This protocol describes a search for the biaxial strain in the plane normal to [001] at which the volume per atom of Cu (fcc) equals 11.07 Å³ within 0.01 Å³. All runs use PBEsol in the unnamed plane-wave code. In this protocol, the allowed settings are fixed to -3, -2.5, 0 and +0.5 %. Intermediate settings cannot be run.

The first run, at 0 %, gives 11.32 Å³.

Known from physics: stretching a crystal usually gives it more volume. With the current value too high, the search moves to −2.5 % and obtains 11.12 Å³.

Drawing a straight line through the last two results, we expect the target near −3.12 %. The closest setting we can use is −3 %. It gives 11.08 Å³.

Since this value is within the tolerance, we stop here, after three runs.